Goal: find the share of Se replaced by S that brings the mean nearest-neighbour distance of InSbSe (Pm) to 2.628 Å, give or take 0.003 Å. Method: r2SCAN+D3(BJ), code: VASP. Runs are possible only at 0, 25, 50, 75 and 100 %.

Starting point: 100 %, which gives 2.620 Å. The first run sat at one end of the available range and came out too low, so only settings on one side remain. The next run uses 50 % and gives 2.644 Å.

From the last two runs, a straight line predicts the target at roughly 83 %. The nearest setting on offer is 75 %. It yields 2.633 Å. We stop here with no setting that works. The results for 75 % and 100 % lie on either side of 2.628 Å, and these two settings are next to each other, so there is nothing in between to try. Neither is within the tolerance. The closest is 75 %, giving 2.633 Å, and a straight line between the two results crosses the target at about 85 %.

To keep the record complete, every run described above appears in the table below, earliest first.

| share replaced (%) | mean nearest-neighbour distance (Å) |
|---|---|
| 100 | 2.620 |
| 50 | 2.644 |
| 75 | 2.633 |